## Finding the biaxial strain in the (010) plane at which AlInO3 (Cm) reaches a target density

This section seeks the biaxial strain in the (010) plane that brings the density of AlInO3 (Cm) to 5.606 g/cm³, within 0.010 g/cm³. The calculations are done with PET-OMAD-S in UPET. Only the settings -0.8, 0, +0.8 and +1.6 % were available for the runs.

With 0 % as the first setting, the result is 5.667 g/cm³. It is known that stretching a crystal usually lowers its density. With the present value too high, the next run therefore uses +1.6 %, which yields 5.533 g/cm³. A straight line through the last two runs reaches the target at about +0.73 %. The nearest available setting is +0.8 %, and it gives 5.601 g/cm³. With this value inside the tolerance, the search is complete after three runs.

Gathered here, in order of execution, are all the runs discussed in the preceding paragraphs.

\begin{tabular}{lr}
\hline
strain (\%) & density (g/cm³) \\
\hline
0 & 5.667 \\
1.6 & 5.533 \\
0.8 & 5.601 \\
\hline
\end{tabular}